The task is to find the biaxial strain in the (10-10) plane at which Co3Cu5Ru2 (P-6m2) has a density of 9.41 g/cm³, within 0.02 g/cm³. Calculations with PBE, run in GPAW, provide the answer. The available runs cover -1, 0, +1 and +2 % and nothing in between.

The first run, at +2 %, gives 9.29 g/cm³. It is known that stretching a crystal usually lowers its density. With the current value too low, the search moves to +1 % and obtains 9.40 g/cm³. This result falls inside the tolerance, and the search stops here.